The volume per atom of Cd2SeS (P3m1) depends on the biaxial strain in the (0001) plane, and PBE+D4 runs in CP2K are used to find where it reaches 27.55 Å³, within 0.03 Å³. Calculations can be performed at 0, +0.75, +1.5 and +2.25 % only.

The first run, at +1.5 %, gives 27.37 Å³.

+2.25 % is chosen next because the value is too low and stretching a crystal usually gives it more volume. The calculation returns 27.57 Å³.

The target of 27.55 Å³ is met within the tolerance after two runs.

Between the runs, interpolation gives about +2.175 % for exactly 27.55 Å³.